**Finding the pressure for a set lattice parameter a in GeSe (rock salt)**

This entry finds the pressure at which the lattice parameter a of GeSe (rock salt) reaches 5.603 Å, within 0.003 Å. Calculations with r2SCAN in the unnamed plane-wave code supply each value. Only the settings 0, 0.5, 1 and 2 GPa are available for this search.

Starting at 0 GPa, the calculation gives 5.619 Å. So far the result is too high, and pressure usually shortens the lattice parameters. The next run therefore uses 1 GPa and yields 5.590 Å.

A straight line through the two latest results meets the target near 0.55 GPa. The closest available setting is 0.5 GPa, which gives 5.605 Å. With this result inside the tolerance, the search concludes after three runs.